In this example we search for a value of the pressure. At that value, the density of Li2HfF6 (P-31m) should be 5.667 g/cm³, give or take 0.030 g/cm³. We use r2SCAN+SOC in the unnamed plane-wave code for every run. Keep in mind that only a few settings are available. They are 0, 3, 6 and 9 GPa.

First we try 3 GPa. We obtain 5.423 g/cm³. The current value is too low. Here the physics helps, since pressure raises the density. The next setting is therefore 9 GPa. It gives 5.769 g/cm³. The last two runs define a straight line. That line hits the target near 7.2 GPa. We run at 6 GPa, the nearest setting, and obtain 5.606 g/cm³. The settings 6 GPa and 9 GPa are neighbours. The target of 5.667 g/cm³ lies between their results. Neither result is within the tolerance, though. The closer one is 6 GPa, with 5.606 g/cm³. A straight line between the two results reaches the target at about 7.1 GPa.